The share of Te replaced by S is sought at which the formation energy of AgInTe2 (I-42d) comes to -0.37 eV/atom (tolerance 0.01 eV/atom). Method: PBEsol in SIESTA 5.4.2. The calculations can be run at 0, 25, 50, 75 and 100 % and at no other setting.

A first run at 0 % yields -0.18 eV/atom. With the extreme setting the value is too high, which leaves settings on one side only. 25 % comes next and gives -0.24 eV/atom. The last two runs, joined by a straight line, point to about 79 %. At 75 %, the closest available, the result is -0.37 eV/atom. This lies within the tolerance. Done after three runs.

The table below gathers these runs in sequence.

```
share replaced (%)	formation energy (eV/atom)
0	-0.18
25	-0.24
75	-0.37
```